# A crystal with the target maximum atomic spin moment among crystals with the half-Heusler structure

I want to find which of 10 crystals with the half-Heusler structure has a maximum atomic spin moment of 1.0 μB, within 0.1 μB. I calculate the maximum atomic spin moment one candidate at a time with PBEsol in FLEUR.

For reference, here is the density of states near the Fermi level of every candidate from earlier calculations.

| candidate | DOS within 0.2 eV of the Fermi level (states/eV per atom) |
|---|---|
| MnNiSb | 0.24 |
| MnPtSb | 0.27 |
| MnCoSb | 0.53 |
| TiVSi | 1.09 |
| MnPdSb | 0.28 |
| VNiAs | 0.93 |
| PtReSb | 1.47 |
| MnIrSb | 0.44 |
| VNiP | 0.88 |
| NiMoSi | 1.19 |

In earlier results for crystals with the half-Heusler structure, the density of states near the Fermi level and the maximum atomic spin moment mostly move in opposite directions, with a higher density of states near the Fermi level usually meaning a smaller maximum atomic spin moment. This guides my choice.

The first candidate is TiVSi, and its maximum atomic spin moment comes out as 2.0 μB. Too high, so I move to a higher density of states near the Fermi level and pick PtReSb (1.47 states/eV per atom). The result is 1.0 μB. That matches the target of 1.0 μB, so the search ends here after two runs.